Screening crystals that contain manganese by volume per atom

Which of 14 crystals that contain manganese has a volume per atom of 10.43 Å³, within 0.30 Å³? To answer this, we calculated the volume per atom of the candidates one at a time, with PBE in VASP.

Below, each candidate appears with its mean atomic mass, which was available from the outset.

| candidate | structure | mean atomic mass (u) |
|---|---|---|
| LaMn9Si4 | I4/mcm | 53.3 |
| TbMnGe | Pnma | 95.5 |
| Nb8MnOs6 | Cmm2 | 129.3 |
| MgMnRh4O8 | F-43m | 44.2 |
| Mn3SnC | P-4m2 | 59.1 |
| VMnGaSn2 | Cmce | 82.6 |
| Hf3TaNbMn | R3m | 144.0 |
| Mg2MnGa3 | Cmcm | 52.1 |
| Hf9Mn3ReAs | P6_3/mmc | 145.2 |
| TaMnZnAl9 | P-6m2 | 45.3 |
| Mn4SnP10 | R3m | 43.2 |
| ScMn4Ni5Sn5 | R3m | 76.8 |
| Mn2NiRhAs2 | Pm | 70.2 |
| MnO2 | I4_1/amd | 29.0 |

Since earlier work on crystals that contain manganese found that a higher mean atomic mass usually accompanies a larger volume per atom, the candidates were chosen with this in mind. The first candidate was LaMn9Si4, whose volume per atom came out as 13.00 Å³. The result was too high. We therefore chose a candidate with a lower mean atomic mass, MnO2 with 29.0 u, and obtained 10.56 Å³. This is the crystal that was sought, so the search ended here after two runs.